Calculations with LDA in FLEUR were used to find the strain along [111] under uniaxial stress at which TiN (rock salt) has a Fermi velocity of 6.99 ×10⁵ m/s, within 0.01 ×10⁵ m/s. The calculations were done on structures that had previously been relaxed with PBE. Calculations are restricted to the settings 0, +0.5, +1 and +1.5 %, and no others can be run.

A value of 7.06 ×10⁵ m/s was obtained from the first run, at 0 %. Since the first run already used an extreme setting and its value came out too high, the search could only continue in one direction. The next run was made at +0.5 %, which gave 7.03 ×10⁵ m/s. The last two runs, joined by a straight line, reach the target at about +1.17 %. The run at +1 %, the nearest available setting, gave 6.99 ×10⁵ m/s. The target of 6.99 ×10⁵ m/s is met within the tolerance, so no further runs were needed.